At which pressure does the volume per atom of GaAlP2 (R3m) reach 19.17 Å³, within 0.06 Å³? You answer this with revPBE+D3(BJ) calculations in CP2K 2026.2. For this task, you pick your runs from 0, 1.5, 3 and 6 GPa and from nothing else.

At 6 GPa, the first calculation yields 18.69 Å³.

The current value is too low. From physics we know that pressure lowers the volume per atom, so 1.5 GPa is the sensible next choice. It yields 19.50 Å³.

A straight line through the last two runs reaches the target at about 3.3 GPa. The nearest available setting is 3 GPa, which gives 19.21 Å³.

This lies within the tolerance, so the search stops.